One at a time, 8 crystals of space group P-6m2 that contain palladium are calculated with PBE in VASP 6.6.1 until one has a basal-plane product of resistivity and mean free path of 6.1 ×10⁻¹⁶ Ω m², within 0.1 ×10⁻¹⁶ Ω m². Earlier calculations give the volume per atom of each candidate:

| candidate | volume per atom (Å³) |
|---|---|
| Cu2PdSn | 17.405 |
| CoNi2Pd | 12.207 |
| Fe3Pd | 13.031 |
| Mn2CoPd | 13.912 |
| Ni3Pd | 12.241 |
| Fe2CoPd | 12.696 |
| Co3Pd | 12.172 |
| Co2NiPd | 12.207 |

The choice is guided by earlier results for crystals of space group P-6m2 that contain palladium: where the volume per atom is larger, the basal-plane product of resistivity and mean free path is mostly larger as well.

1. Calculated first, Ni3Pd gives 5.2 ×10⁻¹⁶ Ω m².
2. Too low. Moving to a larger volume per atom, the next candidate is Fe2CoPd (12.696 Å³), which yields 6.1 ×10⁻¹⁶ Ω m².

This crystal is the one looked for, found after two runs.